Out of 10 crystals of space group P6_222, which one has a Debye temperature of 698.52 K (within 20.00 K)? To find out, we calculated the Debye temperature for the candidates one after the other, using r2SCAN in the unnamed plane-wave code. Here is the mean atomic mass of each candidate, which is known before the search starts.

| candidate | mean atomic mass (u) |
|---|---|
| MoPb2 | 170.1 |
| WSi2 | 80.0 |
| NbGe2 | 79.4 |
| NbSi2 | 49.7 |
| NbPb2 | 169.1 |
| ZnTe | 96.5 |
| TaSi2 | 79.0 |
| MoSn2 | 111.1 |
| MoSi2 | 50.7 |
| VSi2 | 35.7 |

Previous results for crystals of space group P6_222 suggest that the mean atomic mass and the Debye temperature tend to move in opposite directions: a higher mean atomic mass mostly means a lower Debye temperature. We let this guide our choice.

We started with MoPb2, which gives 219.55 K. That falls short of the target. Moving to a lower mean atomic mass, we tried NbGe2 at 79.4 u, which gives 494.72 K. This is too low, so next we tried a crystal with a lower mean atomic mass: VSi2, whose mean atomic mass is 35.7 u. It gives 826.74 K. Following a straight line through the last two points, the target should be at a mean atomic mass of roughly 52.6 u. MoSi2 (50.7 u) is the closest remaining candidate, and it gives 707.88 K. So this is the crystal we were looking for.